I had 13 films that contain silicon and wanted one with a density of states near the Fermi level of 0.33 states/eV per atom, give or take 0.02 states/eV per atom. Using r2SCAN in the unnamed plane-wave code, I calculated the density of states near the Fermi level for one candidate after another.

Before choosing, it helps to look at the mean nearest-neighbour distance of the candidates, which earlier calculations have already supplied. The table below gathers them.

| candidate | crystal structure | film | mean nearest-neighbour distance (Å) |
|---|---|---|---|
| TiRu2Si(110) | Heusler | 14.7 Å | 2.54 |
| ThPd2Si2(100) | I4/mmm | 8.4 Å | 2.55 |
| Co3Ni5Ir2Si20(11-20) | – | 9 Å, Ir at the surface | 2.30 |
| SnGeSiC(11-20) | R3m | 5.7 Å | 2.05 |
| HfVSi4(010) | Amm2 | 3.6 Å | 2.41 |
| Hf3Si2(101) | – | 8 Å, Hf at the surface | 2.60 |
| Zr3TiRuW2Si2(010) | – | 12 Å, Ti at the surface | 2.57 |
| CaCo2Si2(100) | I4/mmm | 9.6 Å | 2.38 |
| CoNiSi2(010) | Pmc2_1 | 23.0 Å | 2.25 |
| Co2PtSi6(001) | Immm | 11.5 Å | 2.29 |
| W2MoSi4Ge2(100) | Fmm2 | 6.9 Å | 2.54 |
| TiTaSi2Ge2(100) | C2 | 4.2 Å | 2.52 |
| CoNiSiGe(001) | P2_1/m | 17.6 Å | 2.27 |

For films that contain silicon, earlier results show a clear tendency: a larger mean nearest-neighbour distance mostly comes with a higher density of states near the Fermi level. I let this guide the choice.

I started with W2MoSi4Ge2(100), which gives 0.63 states/eV per atom.

That is too high, so next comes a crystal with a smaller mean nearest-neighbour distance: Co2PtSi6(001), with 2.29 Å. It gives 0.41 states/eV per atom.

A linear estimate points to a mean nearest-neighbour distance of roughly 2.20 Å. Among the remaining crystals, CoNiSi2(010) is closest at 2.25 Å, and its result is 0.34 states/eV per atom.

With this, the search is over: this crystal is the one I was after.